Looking among films with (001) faces for one with the wanted ionisation energy

The question here is which of 13 films with (001) faces has an ionisation energy of 6.8 eV, within 0.1 eV. The ionisation energy is calculated with PBE in GPAW 26.7.0, one candidate at a time.

We already have the band gap of each candidate from earlier calculations. I have listed them here:

<table>
<tr><th>candidate</th><th>crystal structure</th><th>film</th><th>band gap (eV)</th></tr>
<tr><td>PbCO3(001)</td><td>Pnma</td><td>17.1 Å</td><td>3.2</td></tr>
<tr><td>ZrTiO4(001)</td><td>P2/c</td><td>10.3 Å</td><td>2.3</td></tr>
<tr><td>KNaTe(001)</td><td>Pnma</td><td>18.8 Å</td><td>1.8</td></tr>
<tr><td>MgC2(001)</td><td>I4/mmm</td><td>5.6 Å</td><td>3.2</td></tr>
<tr><td>Co2SbAsS2(001)</td><td>P2_1</td><td>17.2 Å</td><td>0.3</td></tr>
<tr><td>Si5Te2O8(001)</td><td>–</td><td>9 Å, Te at the surface</td><td>1.5</td></tr>
<tr><td>GeSnO4(001)</td><td>P2_1/c</td><td>10.3 Å</td><td>1.0</td></tr>
<tr><td>Si3GeO8(001)</td><td>Immm</td><td>9.2 Å</td><td>2.1</td></tr>
<tr><td>BiS2(001)</td><td>C2/m</td><td>13.2 Å</td><td>1.2</td></tr>
<tr><td>NaF(001)</td><td>rock salt</td><td>9.4 Å</td><td>5.6</td></tr>
<tr><td>PtSnSe(001)</td><td>P2_13</td><td>6.4 Å</td><td>0.7</td></tr>
<tr><td>TiO2(001)</td><td>P4_2/mnm</td><td>8.9 Å</td><td>2.5</td></tr>
<tr><td>MgF2(001)</td><td>Pa-3</td><td>5.0 Å</td><td>5.7</td></tr>
</table>

What helps here is that, for films with (001) faces, earlier results show a larger band gap mostly going with a higher ionisation energy. I picked candidates on that basis. The first candidate was TiO2(001), with an ionisation energy of 6.4 eV. Since the result is below the target, I moved to a larger band gap and took PbCO3(001) (3.2 eV), which gave 5.9 eV. The result for PbCO3(001) did not follow the rule of thumb and moved away from the target. The band gap is clearly not the only thing that matters, so I kept going. Since the result is below the target, I moved to a larger band gap and took NaF(001) (5.6 eV), which gave 6.8 eV. That matches the target of 6.8 eV within the tolerance, so this is the crystal I was looking for. It took three runs to find it.